We look for the biaxial strain in the (010) plane at which Al4SbAs3 (Cm) has a band gap of 0.984 eV (to within 0.030 eV), using LDA in CP2K. Runs can be performed at 0, +1.5, +3 and +4.5 %, but not at any intermediate setting.

We start at 0 %, which gives 1.087 eV.

A value that is too high at an end setting leaves only one direction open. Moving that way, we try +1.5 % next and find 0.971 eV.

This lies within the tolerance, which completes the search.